Which of 11 crystals that contain gallium has a maximum zone-centre phonon frequency without LO shift of 493.56 cm⁻¹, within 20.00 cm⁻¹? The maximum zone-centre phonon frequency without LO shift is calculated for one candidate at a time with PBE in VASP 6.6.1. Earlier calculations give the bulk modulus of every candidate, as set out in the following table.

```
candidate,bulk modulus (GPa)
Li2LaGa (Heusler),41
AlGa2P2N (Imm2),99
Cs2GaAgCl6 (P-3m1),10
Al2GaAsN2 (Imm2),124
GaNi3 (Cu3Au type),179
AlGaBiSb (R3m),41
GaH2F (P4/mmm),66
AlGaPN (Pmm2),112
GaInSb2 (Cm),45
GaAs (zinc blende),61
GaInBiAs (Pmm2),41
```

The choice is guided by earlier results for crystals that contain gallium, in which a higher bulk modulus is mostly accompanied by a higher maximum zone-centre phonon frequency without LO shift.

The first candidate is GaAs, with a maximum zone-centre phonon frequency without LO shift of 251.81 cm⁻¹. The value lies below the target, so AlGa2P2N, whose bulk modulus of 99 GPa is higher, is calculated next, giving 496.77 cm⁻¹. The result falls within the tolerance of the target, so this is the crystal being sought.